This search looks for the biaxial strain in its plane that gives AlGaTe2 (single layer) a mean nearest-neighbour distance of 2.563 Å ± 0.001 Å. The runs are made with PBEsol in VASP 6.6.1. Runs are possible only at -1.6, -0.8, 0, +0.8 and +1.6 %.

The search starts at 0 %. The result is 2.573 Å.

So far the value is too high. It is known that stretching a crystal usually moves its atoms apart. This points to -0.8 % as the next setting. The result is 2.568 Å.

A straight line through the last two runs reaches the target near -1.60 %. The nearest available setting is -1.6 %, which gives 2.563 Å.

This meets the target of 2.563 Å. The search took three runs.